**Finding the strain along [100] under uniaxial stress that gives Al2Ga3InN6 (Cm) a target transverse strain**

Using VASP with PBEsol, we search for the strain along [100] under uniaxial stress at which Al2Ga3InN6 (Cm) has a transverse strain of −0.539 %, to within 0.050 %. Runs can be done at -2, -1, +1 and +2 %, but not at any setting in between or beyond.

Our starting point is +1 %, which gives −0.268 %.

The value we have is too high, and we know that a crystal that is stretched in one direction usually shrinks across it. That points us to +2 %. This run gives −0.530 %.

That is close enough to the target of −0.539 %, so the search ends after two runs.